# Tuning the density of GaAlP2 (P3m1) through the strain along [0001] under uniaxial stress

For GaAlP2 (P3m1), the density is to be brought to 3.13 g/cm³, within 0.01 g/cm³, by varying the strain along [0001] under uniaxial stress. Calculations with PET-OMat-S in UPET 0.3.1 supply the values. Results can be obtained at -2, -1, 0, +1 and +2 %, but not at intermediate settings.

At 0 %, the starting point, the result is 3.15 g/cm³. So far the result is too high. It is known that stretching a crystal usually lowers its density. The search therefore moves to +2 %, which gives 3.11 g/cm³. The last two runs, joined by a straight line, meet the target near +1.0 %. Of the available settings, +1 % is closest. It gives 3.13 g/cm³. The target was 3.13 g/cm³. This result is within the tolerance, so no further run is needed.